Out of 13 crystals that contain aluminium, which one has an effective electron mass of 0.18 mₑ, to within 0.02 mₑ? I calculated the candidates one by one with PBE in CP2K.

Here is the band gap for each candidate, taken from earlier calculations:

| candidate | structure | band gap (eV) |
|---|---|---|
| YAlN2 | P3m1 | 1.72 |
| AlGaTeO6 | P-42_1m | 0.98 |
| Sc2TiAlO6 | R32 | 0.43 |
| Al4AsP3 | P-4m2 | 1.49 |
| ScAlGa2Se6 | R3 | 0.47 |
| Al2GaSb3 | I-4m2 | 0.59 |
| Al8Sb4AsP3 | I-4m2 | 0.67 |
| AlGaInN3 | Imm2 | 1.04 |
| ScAlN2 | P-6m2 | 1.72 |
| LuAlO3 | P6_3/mmc | 3.41 |
| AlGa2P2N | Imm2 | 0.36 |
| ScAlGaInSe6 | Cm | 0.58 |
| Y3AlO6 | R3 | 4.63 |

Earlier results for crystals that contain aluminium suggest that a larger band gap usually goes with a larger effective electron mass, and we use that to guide the choice. For the first calculation I took Al2GaSb3. The result is 0.05 mₑ. That falls short, so the next candidate is AlGaTeO6, with a larger band gap of 0.98 eV. Its result is 0.25 mₑ. A straight line through the last two results puts the target at a band gap of about 0.84 eV. Of the remaining candidates, Al8Sb4AsP3 is closest, at 0.67 eV, and it gives 0.17 mₑ. With this result the crystal counts as a match for 0.18 mₑ, and no further candidates need to be checked.